Which of 8 crystals that contain cerium has an effective hole mass of 2.20 mₑ, within 0.04 mₑ? You calculate the effective hole mass for one candidate at a time with PBE in GPAW. The table below lists the band gap of each candidate, taken from earlier calculations.

```
candidate,band gap (eV)
Li8CeO6 (R-3),2.48
CeZr3O8 (Pm-3m),2.04
CeSeO (half-Heusler),0.89
CeSO (half-Heusler),1.07
CeAg2As2 (P-3m1),0.41
CaCeZr2O7 (Imma),1.13
SrCeO3 (P3m1),1.85
CeTeO (half-Heusler),0.65
```

Past results for crystals that contain cerium guide the search. In these crystals a larger band gap mostly means a larger effective hole mass.

First you compute CeZr3O8 and get 1.58 mₑ. To raise the value, you take Li8CeO6, with a larger band gap (2.48 eV), and obtain 2.22 mₑ. That matches the target of 2.20 mₑ, and the search ends after two runs.